Among 11 crystals of space group Immm, one is sought whose minimum direct gap equals 4.29 eV, to within 0.20 eV. Candidates are calculated one after another with HSE06, using VASP. The crystal structures used in these calculations had previously been relaxed with r2SCAN. For all candidates, the mean atomic mass is available beforehand and appears in the table that follows.

```
candidate  mean atomic mass (u)
Sc2AlN3                    26.5
GaSnCl5                    52.2
Hf2GeO6                    58.4
Zr3SnO8                    43.4
Y2ScN3                     44.1
Si3SnO8                    27.6
GaSnBr5                    84.0
SnPb2Se3                  128.3
ScAl2N3                    23.5
Hf3SnO8                    65.2
GaSnF5                     40.5
```

For crystals of space group Immm, the minimum direct gap has been found in most cases to decrease as the mean atomic mass increases, which informs the selection of the next candidate.

The initial candidate, GaSnCl5, gives a value of 3.17 eV. Since the value falls short of the target, the search turns to a crystal with a lower mean atomic mass, namely Si3SnO8 (27.6 u). The result is 5.67 eV. Joining the last two results by a straight line indicates a mean atomic mass of roughly 41.2 u for the target. The nearest remaining candidate is GaSnF5 (40.5 u), which gives 5.33 eV. The value lies above the target. The next candidate is therefore Y2ScN3, with a higher mean atomic mass of 44.1 u, and its calculation yields 1.57 eV. This result is too low, so a crystal with a lower mean atomic mass is taken next: Zr3SnO8, whose mean atomic mass is 43.4 u. It gives 4.24 eV. This crystal is therefore the one sought, and the search concludes.